Selection by band gap within a set of crystals that contain bismuth

The goal is to find, among 9 crystals that contain bismuth, a crystal with a band gap of 1.984 eV. A deviation of 0.100 eV is accepted. The band gap of each candidate is computed separately with mBJ in VASP 6.6.1. Structural relaxation was done separately, using r2SCAN.

The known mean atomic mass of each candidate is given in the following table.

| candidate | structure | mean atomic mass (u) |
|---|---|---|
| Cs2AgBiCl6 | Fm-3m | 79.54 |
| CsRbAgBiF6 | F-43m | 64.92 |
| Cs2AgBiF6 | Fm-3m | 69.67 |
| Na2Bi2S3O | Imm2 | 72.01 |
| AlFeBi2O6 | R3 | 59.68 |
| LaAl2BiO6 | R32 | 49.78 |
| Sr2NbBiO6 | I4/m | 57.31 |
| GeBi2Te2S2 | Imm2 | 115.70 |
| LaYSc3BiO9 | Cm | 47.71 |

Earlier results for crystals that contain bismuth show that those with a higher mean atomic mass mostly have a smaller band gap. This trend guides the choice of candidates.

The search begins with Cs2AgBiF6, which gives a band gap of 4.080 eV. This is too high. A crystal with a higher mean atomic mass is next: GeBi2Te2S2, with 115.70 u. It gives 0.000 eV. The value is below the target. The next candidate needs a lower mean atomic mass. Cs2AgBiCl6 has 79.54 u and gives 2.678 eV. After three runs, the screening stops without a suitable crystal. The wanted mean atomic mass should lie between 79.54 u and 115.70 u, given the results and the rule that guided the search. No candidate left to try falls inside this window. The nearest value came from Cs2AgBiCl6, with 2.678 eV.